Search among crystals of space group I-4 for a target minimum direct gap

Using Quantum ESPRESSO 7.5 and PBEsol, the minimum direct gap is calculated for candidates from a set of 15 crystals of space group I-4, one at a time, until a value within 0.1 eV of 2.7 eV is found.

For guidance, the previously known mean atomic mass of each candidate is listed.

<table>
<tr><th>candidate</th><th>mean atomic mass (u)</th></tr>
<tr><td>SiPbO4</td><td>49.9</td></tr>
<tr><td>ScHf2TaO8</td><td>59.2</td></tr>
<tr><td>ZnSO4</td><td>26.9</td></tr>
<tr><td>LiLaTe2O8</td><td>44.1</td></tr>
<tr><td>ZnIn2S4</td><td>60.5</td></tr>
<tr><td>YScGa2N4</td><td>41.2</td></tr>
<tr><td>ZnGa2Te4</td><td>102.2</td></tr>
<tr><td>CdGePbS4</td><td>74.4</td></tr>
<tr><td>LiPbBO4</td><td>41.3</td></tr>
<tr><td>BaSrZrTiO6</td><td>46.0</td></tr>
<tr><td>Y2AlGaN4</td><td>41.3</td></tr>
<tr><td>ZnCdC4S4N4</td><td>29.3</td></tr>
<tr><td>LiZnPS4</td><td>33.1</td></tr>
<tr><td>ZrHfTiGeO8</td><td>43.2</td></tr>
<tr><td>Al4SbAs2P</td><td>51.3</td></tr>
</table>

Selection rule, valid for crystals of space group I-4: a higher mean atomic mass mostly indicates a smaller minimum direct gap, according to earlier results.

The search begins with LiPbBO4, which gives 1.7 eV. Below target. Selecting a lower mean atomic mass: ZnSO4, mean atomic mass 26.9 u, result 5.2 eV. A straight line through the last two results puts the target at a mean atomic mass of about 37.2 u. Of the remaining candidates, YScGa2N4 (41.2 u) comes nearest. It gives 2.7 eV. This is the crystal that was looked for. No further candidates are examined.